**Search for a target minimum direct gap among crystals that contain tin**

I was looking for one among 12 crystals that contain tin with a minimum direct gap of 2.06 eV, to within 0.08 eV. Each candidate was calculated in turn in VASP using TPSS. Here is the mean atomic mass for each candidate, which was known beforehand.

| candidate | structure | mean atomic mass (u) |
|---|---|---|
| Si3Sn | P-4m2 | 51 |
| MgSn2TeO6 | Fm-3m | 49 |
| SnO2 | Pbca | 50 |
| SiSn | R-3m | 73 |
| Mg2GeSn2O8 | C2/m | 37 |
| Sr3Ti2SnO9 | P4/mmm | 41 |
| SnSiO4 | P-42_1m | 35 |
| MgCdSnO3 | Pmm2 | 51 |
| Sr3Zr2SnO9 | P4/mmm | 47 |
| SiSn | wurtzite | 73 |
| TiSnO3 | cubic perovskite | 43 |
| Sn3N4 | Fd-3m | 59 |

Among crystals that contain tin, earlier results showed mean atomic mass and minimum direct gap mostly moving in opposite directions: a higher mean atomic mass usually meant a smaller minimum direct gap. This guided the choice. First I calculated SnO2. Its minimum direct gap was 1.16 eV. The result fell short, so the next pick was Mg2GeSn2O8, which has a lower mean atomic mass (37 u). That gave 1.89 eV. Since the value was too low, I went for SnSiO4, with a lower mean atomic mass of 35 u. It came out at 2.06 eV. Since that was close enough to 2.06 eV, this crystal was the one sought.